### Finding the strain along [0001] under uniaxial stress that gives AlGaO3 (R32) the wanted minimum direct gap

We looked for the strain along [0001] under uniaxial stress at which the minimum direct gap of AlGaO3 (R32) comes to 3.57 eV, give or take 0.01 eV. All runs were done with PBE in ABINIT 10.8.3. Runs exist for 0, +1.2, +2.4 and +3.6 % and for no other settings.

The search begins at +1.2 %, with a result of 3.78 eV. The target is lower than that, but one point isn't enough to know which way to go. A run at 0 % gives 3.86 eV. A straight line through the last two runs reaches the target at about +4.3 %. The nearest available setting is +3.6 %, which gives 3.57 eV. That counts as a match for the target, and the search ends here after three runs.